MACE-MPA-0+D3(BJ) calculations in MACE locate the biaxial strain in the (001) plane that gives H6C6Br3N (P2_1/m) a density of 2.49 g/cm³, within 0.01 g/cm³. We can run calculations only at -3, -2, -1 and 0 %.

The first run, at 0 %, gives 2.36 g/cm³. The current result is too low, and stretching a crystal usually lowers its density. The search therefore tries −2 % next and obtains 2.45 g/cm³. A straight line through the last two runs reaches the target at about −2.9 %. The nearest available setting is −3 %, which gives 2.49 g/cm³. This is close enough to 2.49 g/cm³ to meet the tolerance, so no further runs follow.